**Finding the thickness of a film with (11-20) faces that gives Al2PN (R3m) a chosen surface energy**

Calculations with PBEsol, run in Quantum ESPRESSO, can tell us at which thickness of a film with (11-20) faces the surface energy of Al2PN (R3m) comes to 0.55 J/m², within a tolerance of 0.02 J/m². Only the following settings can be computed: 5.2, 6.9, 8.6 and 10.3 Å.

The first run, at 6.9 Å, gives 0.59 J/m². The value is above the target, but from one run we cannot yet tell which way the setting should change. A second run at 5.2 Å gives 0.89 J/m². That step moved the result away from the target. Turning around, we try 10.3 Å and get 0.43 J/m². The target is now enclosed by the results at 6.9 Å and 10.3 Å. The next step is 8.6 Å, between them, which yields 0.54 J/m². This result is within the tolerance, which brings the search to an end.

The table below lists every run described above, in the order in which it was carried out.

| thickness (Å) | surface energy (J/m²) |
|---|---|
| 6.9 | 0.59 |
| 5.2 | 0.89 |
| 10.3 | 0.43 |
| 8.6 | 0.54 |